The question here is simple: which biaxial strain in the (001) plane gives MgZnCdO3 (Cmc2_1) a minimum direct gap of 1.544 eV, to within 0.009 eV? We answer it step by step with r2SCAN calculations in VASP 6.6.1. You cannot pick any setting you like, though. A run can be carried out at -3, -1.5, 0, +1.5 and +3 % only.

The first run, at 0 %, gives 1.446 eV. Too low, then. One run alone does not show the direction, so we also run at +3 %, which gives 1.550 eV. That is close enough to the target of 1.544 eV, and we can stop.